Which of 14 crystals of space group P1 has a volume per atom of 30.8 Å³, within 0.7 Å³? The search answers this by calculating one candidate at a time with PBE in the unnamed plane-wave code.

Each candidate appears below with its known mean atomic mass.

| candidate | mean atomic mass (u) |
|---|---|
| SiC | 20.05 |
| BaTiO3 | 46.64 |
| GaAlAs2 | 61.64 |
| AlInTl2B4Sb4P4 | 75.30 |
| Sn | 118.71 |
| TiAl | 37.42 |
| Ti7Al5Re8 | 97.98 |
| Si3N | 24.57 |
| HfSi3O8 | 32.56 |
| Ca9Mg2Si5 | 34.36 |
| MoSi2 | 50.71 |
| As | 74.92 |
| Si4Sn15C | 95.25 |
| Cs | 132.91 |

Within crystals of space group P1, the volume per atom is mostly larger where the mean atomic mass is higher. This rule from earlier results directs the search. A first calculation for AlInTl2B4Sb4P4 yields a volume per atom of 23.3 Å³. This result is too low. A crystal with a higher mean atomic mass is therefore next. This is Si4Sn15C, with a mean atomic mass of 95.25 u. It gives 30.4 Å³. The target of 30.8 Å³ is reached within the tolerance. This crystal is the answer, found after two runs.